We look for a crystal with an ionisation energy of 4.92 eV, within 0.05 eV, among 9 films with (010) faces, calculating one candidate after another with r2SCAN in GPAW 26.7.0.

Earlier calculations already give the band gap of each candidate, as the table below shows.

| candidate | crystal structure | film | band gap (eV) |
|---|---|---|---|
| Zn2BeSeS2(010) | Imm2 | 11.1 Å | 3.179 |
| Cd5Se2S3(010) | Cm | 4.2 Å | 2.372 |
| Al2GaInSb4(010) | Cm | 11.0 Å | 0.851 |
| AlGaInAs3(010) | Imm2 | 8.2 Å | 1.329 |
| PbTe(010) | NiAs type | 15.5 Å | 0.671 |
| SnSiO4(010) | Cmmm | 12.9 Å | 2.248 |
| Si2Ge3Sn(010) | Imm2 | 18.2 Å, H-capped | 0.711 |
| B3SbAs2(010) | Imm2 | 10.5 Å | 0.213 |
| GeSnTe2(010) | Cm | 10.7 Å | 0.754 |

Among films with (010) faces, a larger band gap has usually gone hand in hand with a higher ionisation energy. That pattern steers the search. We start with Cd5Se2S3(010), which gives 6.11 eV. That is too high, so the next candidate should have a smaller band gap: AlGaInAs3(010), with 1.329 eV. It gives 5.27 eV. A straight line through the last two points suggests a band gap near 0.894 eV. Of those left, Al2GaInSb4(010) (0.851 eV) comes closest, and yields 4.93 eV. With that result, the search has found its crystal, after three runs.